At which thickness of a film with (100) faces the mean nearest-neighbour distance of W3Si4Ge2 (C2/m) comes to 2.604 Å, within 0.002 Å, is settled here by calculations with PBE in the unnamed code. Within this work, runs are possible at 4, 8, 12 and 16 Å and at no other settings.

Starting at 16 Å, the calculation gives 2.608 Å. A value that is too high at an end of the range leaves just one direction to go. So the search moves to 8 Å. This run gives 2.593 Å. The results at 8 Å and 16 Å lie on either side of the target. A run at 12 Å, between them, yields 2.603 Å. With 2.603 Å at 12 Å, the target of 2.604 Å is met, after three runs in total.